To determine the pressure at which LiNbO3 (R-3) attains a band gap of 3.78 eV, within 0.01 eV, a series of AM05 calculations was carried out in VASP. Calculations are available only at 0, 4, 8 and 12 GPa, so the search is confined to these settings.

The value obtained at 12 GPa, the starting point, is 3.66 eV. With the first run placed at one end of the range of settings and its result too low, the remaining candidates all lay on one side, and the following run, at 8 GPa, gave 3.71 eV. According to a linear estimate from the last two runs, the target lies near 2.4 GPa. At 4 GPa, the nearest setting available, the calculation yields 3.76 eV. Since the change was in the right direction but too small, a run at 0 GPa follows, which gives 3.78 eV. This lies within the tolerance, and the search ended there.